### Screening crystals that contain magnesium by effective hole mass

We search 14 crystals that contain magnesium for an effective hole mass of 0.56 mₑ, with a tolerance of 0.01 mₑ. Candidates are calculated one by one using r2SCAN in VASP. Previous calculations provide the minimum direct gap of each candidate. The table lists them.

```
candidate   structure  minimum direct gap (eV)
MgSe        rock salt                    3.445
Mg3ZnSe4         P3m1                    2.540
Mg4Te3S            Cm                    2.454
MgWPb2O6        Fm-3m                    3.021
Mg4Cd3O7         Imm2                    1.696
MgCd7Se8         P3m1                    1.223
MgCd2Se3        I-4m2                    1.659
Mg2AsP7            P1                    0.828
Mg2CdSe2S        Imm2                    2.634
MgCd6Te6Se         Cm                    1.263
MgCdHg2Te4       Pmm2                    0.640
Mg4As2S         P-6m2                    1.152
MgAl2C2         P-3m1                    3.418
Mg3Hg2Se5       I-4m2                    0.969
```

Among crystals that contain magnesium, a larger minimum direct gap has mostly gone with a larger effective hole mass in earlier results. The search uses this to choose candidates.

First we calculate MgCd2Se3: the effective hole mass is 0.35 mₑ. The result falls short of the target. We pick a crystal with a larger minimum direct gap, Mg4Te3S at 2.454 eV, and obtain 0.56 mₑ. Mg4Te3S meets the target with 0.56 mₑ. The search took two runs.